**Among crystals of space group I4/mmm, a crystal with a given product of resistivity and mean free path**

To find which of 11 crystals of space group I4/mmm reaches a product of resistivity and mean free path of 27.078 ×10⁻¹⁶ Ω m² within 1.000 ×10⁻¹⁶ Ω m², calculations with PBE in VASP are made candidate by candidate.

The table below summarises the volume per atom of the candidates, known from earlier calculations.

```
candidate  volume per atom (Å³)
HfTi2N3                  10.436
VPd3                     14.722
Hf2Pd                    19.511
Zr2TiC3                  12.207
VPt3                     14.948
HfCo2Si2                 13.346
BaRu2Bi2                 26.571
AgW4                     16.545
YOs2Si2                  16.880
VNi3                     11.230
Co3Cu                    11.169
```

For crystals of space group I4/mmm, earlier results indicate that the product of resistivity and mean free path is mostly larger where the volume per atom is larger. The search uses this as a guide.

The search starts with VPd3, which gives 11.098 ×10⁻¹⁶ Ω m².

Too low a result calls for a larger volume per atom, and Hf2Pd, with 19.511 Å³, gives 12.347 ×10⁻¹⁶ Ω m².

The value falls short, so the choice falls on a larger volume per atom: BaRu2Bi2 (26.571 Å³) yields 38.430 ×10⁻¹⁶ Ω m².

Taken together, the results so far and the rule guiding the search place the sought crystal at a volume per atom between 19.511 Å³ and 26.571 Å³. None of the candidates not yet computed falls in that range, so the search closes after three runs without a match. The nearest value came from BaRu2Bi2, at 38.430 ×10⁻¹⁶ Ω m².